Search among 15 crystals that contain vanadium for a formation energy of −2.23 eV/atom, within 0.07 eV/atom. Each formation energy is calculated separately, with PBEsol in Quantum ESPRESSO. For each candidate the mean atomic mass is available in advance:

```
candidate     structure  mean atomic mass (u)
NbV5Pt2           P-4m2                  92.2
V3Al2WC2           P3m1                  51.8
Sc2TaVAl2As2         Pm                  65.7
ScVO4              Cmcm                  26.6
Y2V2S3O3          P-4m2                  42.4
VFeAs2            P-3m1                  64.2
VMoN2            P4/mmm                  43.7
TaVWC2              R3m                  88.0
VCr2WN4            P3m1                  49.4
V2IrRuO6             R3                  49.1
NbV2W           Heusler                  94.7
Hf6NbVN8           P2/m                  82.9
V3WSi2C2           P3m1                  52.1
Ti4V3MoN4          Pmm2                  41.4
TiV2RuO8           C222                  31.6
```

Earlier results for crystals that contain vanadium show a trend. Those with a higher mean atomic mass mostly have a higher formation energy. This guides the choice. The search begins with Sc2TaVAl2As2, whose formation energy is −0.45 eV/atom. Since the result is too high, the next candidate has a lower mean atomic mass. This is ScVO4, with 26.6 u. Its result: −2.95 eV/atom. From the last two results, a straight line gives a mean atomic mass of about 37.9 u. The candidate Ti4V3MoN4, at 41.4 u, is nearest. It gives −1.18 eV/atom. Draw a straight line through the last two results. The target falls at a mean atomic mass of roughly 32.6 u. Next: TiV2RuO8, with 31.6 u. It gives −2.18 eV/atom. That is close enough to −2.23 eV/atom. This crystal is the answer.